# Looking through crystals with the spinel structure for a target maximum zone-centre phonon frequency without LO shift

Here is how I searched the 12 crystals with the spinel structure for one with a maximum zone-centre phonon frequency without LO shift of 397.0 cm⁻¹, to within 20.0 cm⁻¹. Each maximum zone-centre phonon frequency without LO shift was calculated separately with SevenNet-l3i5 in SevenNet. Each candidate's bulk modulus was already available from earlier calculations, and the table below lists them.

| candidate | bulk modulus (GPa) |
|---|---|
| Sc2ZnO4 | 144.17 |
| Al2CuSe4 | 70.33 |
| Mn2NiSe4 | 18.16 |
| Mn2SiO4 | 170.67 |
| ZnGa2O4 | 168.69 |
| MnGa2O4 | 166.37 |
| Ti2FeS4 | 99.17 |
| Mn2GeO4 | 159.16 |
| ZnIn2O4 | 140.88 |
| ZnAl2O4 | 191.45 |
| Cr2GeO4 | 199.76 |
| Mn2NiTe4 | 43.71 |

In earlier results for crystals with the spinel structure, the ones with a higher bulk modulus mostly have a higher maximum zone-centre phonon frequency without LO shift too, so I picked candidates with that in mind. For MnGa2O4, the first one I calculated, the result was 660.0 cm⁻¹. This was too high, which called for a lower bulk modulus. I chose Al2CuSe4 at 70.33 GPa, and the result was 288.6 cm⁻¹. A straight line through the last two results puts the target at a bulk modulus of about 98.36 GPa. Of the crystals left, Ti2FeS4 comes nearest, at 99.17 GPa, and it gave 410.9 cm⁻¹. That matches 397.0 cm⁻¹, so this crystal is the one the search was after.